Goal: find, among 17 crystals of space group P3m1, one with an elastic constant C11 of 224.2 GPa (±20.0 GPa). Each candidate is calculated in turn with PET-OMAD-S in UPET 0.3.1.

Previous calculations provide the mean nearest-neighbour distance for each candidate, listed below.

| candidate | mean nearest-neighbour distance (Å) |
|---|---|
| Ga2InP3 | 2.38 |
| Zr2NbCN2 | 2.24 |
| NbMoCN | 2.18 |
| Al2InAsP2 | 2.43 |
| Ti2NbW3N6 | 2.15 |
| MgHg3Te2S2 | 2.61 |
| Zn2SeS | 2.35 |
| LuYO3 | 2.25 |
| YScN2 | 2.22 |
| TiWC | 2.11 |
| AlGa5In2P8 | 2.39 |
| Mg3Pb3SeS5 | 2.74 |
| Al2InAs2P | 2.44 |
| Si4Ge2SnC3 | 2.01 |
| Cd6Te2SeS3 | 2.59 |
| Zr3Hf2TiN6 | 2.22 |
| Mg3CdSe2S2 | 2.50 |

Going by past results for crystals of space group P3m1, those with a larger mean nearest-neighbour distance mostly show a lower elastic constant C11, and the candidate is chosen accordingly.

Starting with AlGa5In2P8: 127.4 GPa. As the value fell short of the target, LuYO3, whose mean nearest-neighbour distance is smaller at 2.25 Å, was calculated next and gave 222.8 GPa. So this one matches 224.2 GPa, and the search ends here.